## Finding the pressure that gives GaAlSb2 (P-4m2) the wanted volume per atom

At which pressure does the volume per atom of GaAlSb2 (P-4m2) reach 27.58 Å³, within 0.20 Å³? We answer this with calculations using PBEsol in VASP. The available settings are 0, 2, 4 and 6 GPa, and runs can only be done at these values.

Our first run is at 0 GPa. It gives 28.96 Å³.

The value so far is too high. Since pressure lowers the volume per atom, the next run uses 2 GPa, and it gives 27.97 Å³.

We moved in the right direction, but not far enough yet. The next run is at 6 GPa, and it gives 26.42 Å³.

The target lies between the results at 2 GPa and 6 GPa, so the next run is at 4 GPa, which lies between them. It gives 27.14 Å³.

The settings 2 GPa and 4 GPa are neighbours, and the target of 27.58 Å³ lies between their results, but neither result is within the tolerance. The closest is 2 GPa, with 27.97 Å³. A straight line between the two results reaches the target at about 2.9 GPa.